Finding the biaxial strain in the (001) plane at which InCuSe2 (I-42d) reaches a target volume per atom

We sought the biaxial strain in the (001) plane at which the volume per atom of InCuSe2 (I-42d) reaches 24.365 Å³, within 0.020 Å³, using PBEsol calculations in VASP 6.6.1. Runs can be carried out only at -1.5, -0.75, 0, +0.75 and +1.5 %, with no intermediate settings.

The first run, at 0 %, gives 24.131 Å³. So far the value is too low. It is known that stretching a crystal usually gives it more volume, and the search therefore continues with +0.75 %, for which we obtain 24.245 Å³.

The linear estimate based on the last two runs is about +1.54 %, and the closest setting that can be used, +1.5 %, gives 24.358 Å³. The result lies close enough to 24.365 Å³ to fall within the tolerance, and no further runs are needed.